We look for the strain along [0001] under uniaxial stress at which the uniaxial stress of ZnSiN2 (P3m1) reaches −3.947 GPa within 0.400 GPa, and answer this with WC calculations in Quantum ESPRESSO. Calculations are possible at -1, -0.5, +0.5 and +1 % and at no intermediate or further settings.

At −0.5 %, the first run yields −1.847 GPa. So far the result is too high, and more stretching needs more tensile stress. The search therefore continues with −1 % and obtains −3.702 GPa. With this value inside the tolerance, no further run is needed.